The task in this exercise is to find the biaxial strain in its plane that brings the mean nearest-neighbour distance of PtSnSe2S2 (single layer) to 2.480 Å, to within 0.001 Å, using PBE as implemented in VASP. Calculations are available only at the following settings: -1.2, 0, +1.2 and +2.4 %.

At 0 %, the first result is 2.488 Å. Physics tells us that stretching a crystal usually moves its atoms apart. With the current value too high, the search moves to -1.2 %, which gives 2.480 Å. That value lies close enough to the target of 2.480 Å, and the search stops after two runs.